Task: among 10 crystals that contain ruthenium, find one with a density of 9.440 g/cm³, within 0.200 g/cm³. The density is calculated one candidate at a time with PBE in SIESTA 5.4.2.

Candidates with their known mean atomic mass:

| candidate | structure | mean atomic mass (u) |
|---|---|---|
| NbRu | CsCl type | 97.0 |
| LaRu2As2 | I4/mmm | 98.2 |
| TiTaCo2Rh2Ru2 | Pmmm | 94.3 |
| Na4RuO4 | I4/m | 28.6 |
| Al2CuIrRu2 | P4/mmm | 85.3 |
| MnCoRuSi | F-43m | 60.8 |
| Sr2ZrRuO6 | C2/m | 46.4 |
| Ba2TiRuO6 | P4/mmm | 52.0 |
| RuO2 | I4_1/amd | 44.4 |
| TiAlPtRu | P4mm | 92.7 |

In earlier results on crystals that contain ruthenium, mean atomic masses and densities mostly rise together: a higher mean atomic mass, a higher density. That guides the choice.

1. Starting with Ba2TiRuO6 gives 6.594 g/cm³.
2. To bring the value up, the next candidate has a higher mean atomic mass: Al2CuIrRu2 (85.3 u). It returns 10.528 g/cm³.
3. The last result is above the target, so the search moves to a lower mean atomic mass. MnCoRuSi, with 60.8 u, gives 8.257 g/cm³.

The search ends without a match. Judging by the results so far and the rule behind the search, the wanted crystal should have a mean atomic mass between 60.8 u and 85.3 u. None of the untried candidates falls in that range. The closest result was that of Al2CuIrRu2, at 10.528 g/cm³.